Selecting from crystals of space group P-4m2 by their minimum direct gaps

Which of 9 crystals of space group P-4m2 has a minimum direct gap of 1.595 eV, within 0.100 eV? To answer this, HSE06 calculations are run in the unnamed plane-wave code on one candidate after another. All structures entering these calculations had previously been relaxed with PBE. The mean atomic mass of every candidate is already known and is listed in the following table.

```
candidate    mean atomic mass (u)
Zr2HfTiSe8                   86.7
Ga2AsP                       61.3
SiGe3                        61.5
Hf3TiO8                      59.3
In2AsP                       83.9
GeSn3O8                      46.4
LuTaO4                       70.0
Rb2Cd2I3Cl3                  88.3
Al2AsP                       40.0
```

For crystals of space group P-4m2, it is known from earlier results that the mean atomic mass and the minimum direct gap mostly move in opposite directions: those with a higher mean atomic mass tend to have a smaller minimum direct gap. This served as a guide in choosing.

The first calculation is made for SiGe3 and gives 1.183 eV. As this is below the target, the next candidate is Hf3TiO8, whose mean atomic mass of 59.3 u is lower. Its calculation yields 3.792 eV. The value exceeds the target, and the search therefore moves to a higher mean atomic mass. For Ga2AsP, with a mean atomic mass of 61.3 u, the result is 1.720 eV. After three runs, the search stops here. The mean atomic mass of the wanted crystal should lie between 61.3 u and 61.5 u, as follows from the results gathered so far and from the rule used to guide the search. No untried candidate has a mean atomic mass in this range, and the nearest value found was 1.720 eV for Ga2AsP.